The question for GeBiSbSe4 (I-4m2) is this: at which pressure does its mean nearest-neighbour distance come to 2.802 Å, within 0.004 Å? Calculations with r2SCAN in the unnamed plane-wave code will tell us. We should keep in mind that runs are possible only at 0, 1.5, 3, 4.5 and 6 GPa.

We begin at 0 GPa, where the calculation yields 2.821 Å. So far the result is too high. Physics tells us that pressure usually brings the atoms closer together, and following that hint we move to 3 GPa, where the value comes out at 2.783 Å. A straight line through the last two runs reaches the target at about 1.5 GPa. The nearest available setting is 1.5 GPa, which gives 2.801 Å. That falls within the tolerance, so no further runs are needed, and the search is complete after three runs.